In this exercise we look among 16 crystals that contain arsenic for one with a band gap of 0.96 eV, within 0.10 eV. The band gap is calculated for one candidate at a time with HSE06@PBE in GPAW 26.7.0. The crystal structures used here had been relaxed beforehand with PBEsol.

To guide the choice, the table below lists the mean atomic mass of each candidate, which is already known.

| candidate | structure | mean atomic mass (u) |
|---|---|---|
| Na3AsS4 | P-43m | 34.02 |
| LaZnAgAs2 | P3m1 | 92.40 |
| AlGa2InAsP3 | Pm | 56.14 |
| NaLi2As | Heusler | 27.95 |
| Al2BAs3 | I-4m2 | 48.26 |
| Al2BSbAs2 | Imm2 | 56.06 |
| AlGa3SbAs2P | Pm | 67.34 |
| Sr2Ca2As2O | Imm2 | 60.18 |
| Al6AsP5 | P3m1 | 32.64 |
| KTlAs2F12 | P-1 | 38.83 |
| MgGeAs2 | Pna2_1 | 61.69 |
| Si2As2O | Cmc2_1 | 44.40 |
| Al4AsP3 | P-4m2 | 34.47 |
| MgCdSn2As4 | I-4 | 84.23 |
| Ga5InSbAs2P3 | Pm | 69.00 |
| MgSiAs2 | Pna2_1 | 50.56 |

For crystals that contain arsenic, earlier results suggest that a higher mean atomic mass mostly goes with a smaller band gap. This trend helps us decide which candidate to try next. We start with Al2BAs3, whose band gap comes out as 1.48 eV. Because the value is above the target, we look for a higher mean atomic mass and take Al2BSbAs2 (56.06 u). Its result is 1.45 eV. The result lies above the target. Following the rule of thumb, we pick a crystal whose mean atomic mass is higher, namely MgGeAs2 (61.69 u), and obtain 1.52 eV. Contrary to the rule of thumb, MgGeAs2 takes us further from the target. Clearly the mean atomic mass does not decide everything, and the search goes on. Since we are above the target, the next candidate should have a higher mean atomic mass. We choose Ga5InSbAs2P3, whose mean atomic mass is 69.00 u, and get 1.02 eV. This crystal is therefore the one we were looking for, and the search ends here.